We want to find the strain along [0001] under uniaxial stress at which the minimum direct gap of Al3NO3 (R-3m) comes to 5.794 eV, to within 0.006 eV, using HSE06@PBE calculations in GPAW 26.7.0. Before these calculations, the structures had already been relaxed with PBEsol. We can run the calculation at -1, 0, +1 and +2 %, but not at settings between these values.

The first run, at 0 %, gives 5.777 eV. The value is below the target. With only one point we cannot yet see the direction, so the next run was at +2 %, giving 5.687 eV.

That moved away from the target, so we turned around and ran -1 %, which gives 5.798 eV. This lies close enough to the target value of 5.794 eV, so no further runs are needed.